## Selecting from crystals that contain scandium by their band gaps

Among 14 crystals that contain scandium, the task is to identify a crystal whose band gap equals 4.0 eV within 0.2 eV. Each candidate in turn is calculated with r2SCAN in VASP. Earlier calculations give the formation energy for each candidate, as shown in the following table.

```
candidate,formation energy (eV/atom)
LaLuSc2O6 (I-42m),-3.7176
CsRb2ScF6 (I4/m),-3.5327
YScN2 (R-3m),-2.0670
Y3ScIn2N6 (Pmmm),-1.3167
ScTaInAs (Pmmn),-0.3694
LuScAl2O6 (R3),-3.5859
LaScAl2O6 (P-3m1),-3.4168
Sc4InN5 (R-3m),-1.7466
YSc2GaN4 (R-3m),-1.5868
ScAlIn2N4 (P2/m),-0.7702
La2Sc8AlInN12 (C2/m),-1.6989
ScNbPb2O6 (P4/mmm),-2.5162
ScTaPb2O6 (Fm-3m),-2.6093
La2ScAlSe6 (P4/mmm),-1.5720
```

For crystals that contain scandium, it is known from earlier results that the formation energy and the band gap mostly move in opposite directions: those with a higher formation energy tend to have a smaller band gap. This served as a guide in choosing.

As a starting point, ScAlIn2N4 is calculated, giving a band gap of 1.4 eV.

As this is below the target, the next candidate is YScN2, whose formation energy of -2.0670 eV/atom is lower. Its calculation yields 0.4 eV.

The result for YScN2 moved away from the target, contrary to the rule of thumb, which shows that the formation energy is not the only factor. The search nevertheless continues. Since the result lies below the target, the next candidate should have a lower formation energy. This is LaLuSc2O6, with -3.7176 eV/atom, and its calculation gives 3.9 eV.

This crystal is therefore the one that was sought, found after three runs.